Determination of the thickness of a film with (11-20) faces at which AlBN2 (P3m1) attains a specified band gap

The question considered is which thickness of a film with (11-20) faces brings the band gap of AlBN2 (P3m1) to 2.702 eV, with a tolerance of 0.040 eV. It is answered by PBEsol calculations in VASP 6.6.1. Results exist for the settings 4.3, 5.7, 7.1 and 8.6 Å only. Intermediate settings were not computed.

A first calculation at 4.3 Å gives 1.844 eV. A value that is too low at the outermost setting leaves only one direction open. This was the outcome of the first run, and the search continued with 7.1 Å, which gave 2.469 eV. The change was in the correct direction but too small, so the search continues to 8.6 Å, which gives 2.713 eV. This value lies within the tolerance of the target, and the search stops after three runs.